**Setting the lattice parameter a of MnAl (P4/mmm) through the share of Al replaced by Ga**

Here is the question. At which share of Al replaced by Ga does the lattice parameter a of MnAl (P4/mmm) reach 2.7439 Å, within 0.0006 Å? We answer it with PET-OMat-S calculations in UPET. Nothing between the listed points is computed. The available settings are 0, 5, 10 and 25 %.

The first run is at 25 %. It gives 2.7344 Å. At the extreme setting used first, the computed value is too low. The remaining settings lie on a single side, and 10 % is taken next. It gives 2.7418 Å.

Draw a straight line through the last two runs. It hits the target at about 5.7 %. The nearest setting we can use is 5 %, and it gives 2.7439 Å. This meets the target 2.7439 Å within the tolerance. No more runs are needed.